Which of these 11 crystals with the antifluorite structure reaches a transverse speed of sound of 1.947 km/s, within 0.080 km/s? Candidates are calculated singly with MACE-MPA-0 in MACE 0.3.16. Below, volume per atom for each candidate, taken from earlier calculations.

```
candidate  volume per atom (Å³)
Ir2P                     14.245
Rh2As                    15.537
Al2Pt                    17.401
Al2Co                    14.817
Ga2Au                    19.911
Pd2Si                    15.696
Ir2Sb                    18.335
Li2Te                    23.048
Mg2Pt                    20.399
Al2Cu                    16.150
Zn2Pt                    17.671
```

Earlier results for crystals with the antifluorite structure show that a larger volume per atom mostly goes with a lower transverse speed of sound. This guides the choice. The search begins with Ir2P, giving 2.706 km/s. The result is above the target, so we move to a larger volume per atom and take Al2Pt, at 17.401 Å³. Result: 2.160 km/s. A linear estimate places the target at about 18.632 Å³ in volume per atom. Of the remaining crystals, Ir2Sb (18.335 Å³) is nearest. Result: 1.900 km/s. This is the one looked for. It agrees with 1.947 km/s within the tolerance.